# Screening films that contain magnesium by electron affinity

Among 12 films that contain magnesium, I looked for one with an electron affinity of 3.46 eV, within 0.04 eV, calculating one at a time with HSE06@PBE in GPAW. All structures had been relaxed beforehand with PBEsol. For each candidate, the band gap is known from previous calculations:

| candidate | crystal structure | film | band gap (eV) |
|---|---|---|---|
| MgSiO3(100) | – | 10 Å, Si at the surface | 5.02 |
| Mg2CdO3(010) | Immm | 8.9 Å | 3.31 |
| Mg3ZnSn2O6(100) | – | 13 Å, Sn at the surface | 2.39 |
| Mg3Se2S(010) | Cmc2_1 | 7.2 Å | 3.84 |
| MgTa2O6(010) | Pmn2_1 | 11.0 Å | 5.45 |
| Mg2AsI(11-20) | R3m | 8.8 Å | 2.10 |
| Mg2ZnS3(11-20) | P-3m1 | 9.1 Å | 2.05 |
| MgZn2O3(010) | Imm2 | 19.4 Å | 3.27 |
| K2MgCl4(100) | I4/mmm | 7.4 Å | 5.54 |
| CaMg2Bi2(0001) | P-3m1 | 7.6 Å | 1.31 |
| MgZnTe2(11-20) | R3m | 4.4 Å | 3.39 |
| Mg2Zn2Se3O(11-20) | – | 8 Å, O at the surface | 3.23 |

To choose, I relied on what earlier results show for films that contain magnesium: where the band gap is larger, the electron affinity is mostly smaller.

I started with MgTa2O6(010), which gave 2.97 eV. That is too low, so the next candidate needed a smaller band gap: MgSiO3(100), with 5.02 eV. It gave 2.88 eV. Against the rule of thumb, MgSiO3(100) took the result further from the target, which shows that the band gap isn't all that matters. To bring the value up, I chose MgZnTe2(11-20), with a smaller band gap of 3.39 eV, and it gave 2.76 eV. That moved away from the target. So for MgZnTe2(11-20) the band gap alone doesn't decide it. Since the result was too low, I moved to a crystal with a smaller band gap, Mg2ZnS3(11-20) (2.05 eV), and got 3.65 eV. A straight line through the last two results puts the target at a band gap of about 2.34 eV. Of the candidates left, Mg3ZnSn2O6(100) comes nearest (2.39 eV), and it gave 3.16 eV. Going by a straight line through the last two results, a band gap of about 2.18 eV should hit the target. That made Mg2AsI(11-20), with 2.10 eV, the next choice, and it gave 3.47 eV. This one fits, and the search ended after six runs.